Task: among 11 crystals that contain indium, find one with an effective hole mass of 0.887 mₑ, within 0.090 mₑ. The effective hole mass is calculated one candidate at a time with LDA in VASP 6.6.1. The band gap of every candidate is known from earlier calculations and listed below.

| candidate | structure | band gap (eV) |
|---|---|---|
| ScAl2InAs4 | P3m1 | 0.515 |
| ScInSi2O7 | C2 | 3.693 |
| Ga3InAs2P2 | Amm2 | 0.531 |
| Sc3InO6 | Cm | 3.615 |
| In2TeN | Ama2 | 0.338 |
| AlInCdO4 | R3m | 1.109 |
| In2CdTe4 | I-4 | 0.737 |
| In2CdS4 | spinel | 1.194 |
| Sc2AlIn3N6 | C2/m | 2.165 |
| Al2In3BAs6 | Cm | 0.327 |
| AlGaInN3 | P2_1 | 1.861 |

For crystals that contain indium, a larger band gap has mostly come with a larger effective hole mass in earlier results, and the choice uses this.

The first candidate is ScAl2InAs4. Its effective hole mass comes out as 0.294 mₑ.

The last result is below the target, so the search moves to a larger band gap. In2CdS4, with 1.194 eV, gives 0.906 mₑ.

The search ends with In2CdS4, at 0.906 mₑ, after two runs.